## Finding the thickness of a film with (0001) faces that gives Na3Bi (P6_3/mmc) a chosen mean nearest-neighbour distance

At which thickness of a film with (0001) faces does the mean nearest-neighbour distance of Na3Bi (P6_3/mmc) come to 3.2800 Å, within 0.0010 Å? This is answered with calculations using r2SCAN in the unnamed code. The choice is limited to 5.6, 8.4, 11.2 and 14 Å, because runs were possible only at these settings.

The first run, at 5.6 Å, gives 3.2835 Å. With the first run at the limit of the range and its value too high, only the settings on the far side were left to try. 11.2 Å came next and gave 3.2418 Å. Between 5.6 Å and 11.2 Å the result passes the target, and a run at 8.4 Å within this range gives 3.2805 Å. The difference from the target is within the tolerance, and the search was complete after three runs.

The table below lists all runs described above, in the order in which they were made.

```
thickness (Å),mean nearest-neighbour distance (Å)
5.6,3.2835
11.2,3.2418
8.4,3.2805
```